Among 12 crystals that contain arsenic, find one with a minimum direct gap of 1.76 eV (tolerance 0.07 eV). Calculations: TPSS in VASP 6.6.1, one candidate per run. The structures were relaxed with PBE beforehand.

The mean atomic mass is already known for each candidate:

```
candidate     structure  mean atomic mass (u)
Al2InAs2P          Imm2                  58.3
AlIn4AsP4            Cm                  68.5
AlGa5As6             Cm                  68.8
Al3Ga2SbAs4         R3m                  64.2
Li3As             Fm-3m                  23.9
Al2Ga2InAs5        Imm2                  68.3
Al5As4P             R3m                  46.6
Al4As3P            P3m1                  45.5
Al2In2SbAs2P       Pmm2                  73.3
CdPb2As2         Cmc2_1                 135.3
AlGaInAs3          Imm2                  72.7
Al5GaAs4P2           Cm                  47.2
```

Going by past results for crystals that contain arsenic, those with a higher mean atomic mass mostly show a smaller minimum direct gap, and the candidate is chosen accordingly.

1. The first candidate is Li3As, with a minimum direct gap of 2.50 eV.
2. Too high. A higher mean atomic mass should help, so Al5As4P (46.6 u) comes next and yields 2.17 eV.
3. A straight line through the last two results puts the target at a mean atomic mass of about 74.8 u. Closest among those left is Al2In2SbAs2P (73.3 u), which gives 0.58 eV.
4. By a linear estimate the target needs a mean atomic mass of about 53.5 u. I ran Al2InAs2P (58.3 u), the nearest remaining, and got 1.53 eV.
5. Linear estimate: the target sits at a mean atomic mass near 54.7 u. Of the remaining candidates, Al5GaAs4P2 (47.2 u) is closest, giving 1.73 eV.

It matches 1.76 eV, which ends the search after five runs.